The volume per atom of Ti3AlN (Pm-3m) as a function of strain along [110] under uniaxial stress

Using LDA in SIESTA, we search for the strain along [110] under uniaxial stress that gives Ti3AlN (Pm-3m) a volume per atom of 13.44 Å³, within 0.01 Å³. The settings available for the runs were 0, +1, +2 and +3 %, and no others.

Our first run is at 0 %, and it comes out at 13.38 Å³.
The value so far is too low. Since stretching a crystal usually gives it more volume, the next setting should lie on the side that corrects this, so we try +1 %, which gives 13.41 Å³.
Going by a straight line through the last two runs, the target lies at about +2.0 %. So the next run is at +2 %, the nearest possible setting, which gives 13.44 Å³.
That is close enough to the target of 13.44 Å³, and the search stops after three runs.